This section records a search for the biaxial strain in the (0001) plane at which the volume per atom of InGaZnO4 (R3m) equals 12.06 Å³ to within 0.03 Å³. All runs used PBE in VASP 6.6.1. My runs can be set up at -2, -1, 0, +1 and +2 % and nowhere else.

A first calculation at 0 % gives 12.18 Å³. The current value is too high. From physics, stretching a crystal usually gives it more volume. The next setting is therefore -1 %, and there the value is 12.05 Å³. The result meets the target of 12.06 Å³ within the tolerance, so the search ends after two runs. An interpolation between the runs gives about -0.92 % for exactly 12.06 Å³.